Using LDA in SIESTA 5.4.2, the longitudinal speed of sound is calculated for candidates from 8 crystals with the antifluorite structure in turn until one lies within 0.060 km/s of 4.817 km/s. For each candidate, the mean atomic mass is available in advance:

| candidate | mean atomic mass (u) |
|---|---|
| Li2Se | 30.95 |
| In2Au | 142.20 |
| Mg2Pb | 85.27 |
| Al2Ir | 82.06 |
| Ga2Pd | 81.96 |
| Ru2P | 77.70 |
| Ga2Au | 112.14 |
| Al2Au | 83.64 |

The candidates are crystals with the antifluorite structure. For such crystals with the antifluorite structure, earlier results link a higher mean atomic mass with a lower longitudinal speed of sound in most cases. The choice relies on this link.

1. The first candidate is Al2Ir, with a longitudinal speed of sound of 5.023 km/s.
2. The result is too high, so the next candidate has a higher mean atomic mass: Mg2Pb, at 85.27 u. It gives 3.765 km/s.
3. The value falls short of the target, so the search moves to a lower mean atomic mass. Al2Au, at 83.64 u, gives 4.841 km/s.

This crystal is the one that was looked for, and the search ends here.